Finding the strain along [001] under uniaxial stress that sets the transverse strain of MnNi2Pt (Pmmm)

The question is at which strain along [001] under uniaxial stress the transverse strain of MnNi2Pt (Pmmm) reaches 0.150 %, within 0.030 %. Calculations with PBE in Quantum ESPRESSO 7.5 answer it. Runs are available only at -1, -0.5, +0.5 and +1 %.

The first run, at -1 %, gives 0.319 %. The last result was too high. The next setting was chosen on the side indicated by a known effect. That effect is that a crystal that is stretched in one direction usually shrinks across it. With -0.5 %, the value is 0.160 %. The search finished after two runs. The last result is within the tolerance.